**Screening of crystals of space group P3m1 by band gap**

A search was made among 12 crystals of space group P3m1 for a band gap of 5.916 eV, within 0.100 eV, with each candidate calculated in turn using HSE06@PBE in GPAW. These calculations were performed on structures relaxed in advance with LDA.

The following table gives the mean atomic mass of each candidate, which was known before the search began.

| candidate | mean atomic mass (u) |
|---|---|
| Mg4Te3Se | 69.9 |
| Mg3ZnSe4 | 56.8 |
| MgZn3O4 | 35.6 |
| Al2GaP3 | 36.1 |
| Al4InBN6 | 26.5 |
| SiC | 20.0 |
| Si7SnC8 | 25.7 |
| GaBSbP | 58.3 |
| Mg3ZnS4 | 33.3 |
| Al3BN4 | 18.5 |
| CaZnSeS | 54.1 |
| GaIn2AsP2 | 72.7 |

For crystals of space group P3m1, previous results indicated that the mean atomic mass and the band gap mostly moved in opposite directions, those with a higher mean atomic mass having a smaller band gap. This informed the selection.

The first calculation, for GaIn2AsP2, yielded 1.231 eV. To raise the result, a candidate with a lower mean atomic mass was selected, namely SiC (20.0 u). It gave 2.971 eV. Being too low, the result led to the choice of Al3BN4, a crystal with a lower mean atomic mass of 18.5 u, which yielded 5.910 eV. The crystal was therefore the one sought, and the search concluded.